Which share of P replaced by N gives GaP (zinc blende) the wanted mean nearest-neighbour distance

This search sought the share of P replaced by N giving GaP (zinc blende) a mean nearest-neighbour distance of 2.139 Å, within 0.009 Å. All runs used CHGNet 0.3.0 with the chgnet package. Runs were possible only at 0, 25, 50 and 100 %.

The search started at 50 %, which gave 2.120 Å. Too low, but one point did not fix the direction. A second run at 25 % gave 2.167 Å. Between 25 % and 50 %, adjacent among the available settings, the result passed through 2.139 Å. Neither run was within the tolerance, however. The best was 50 % (2.120 Å). Linear interpolation placed the target at roughly 40 %.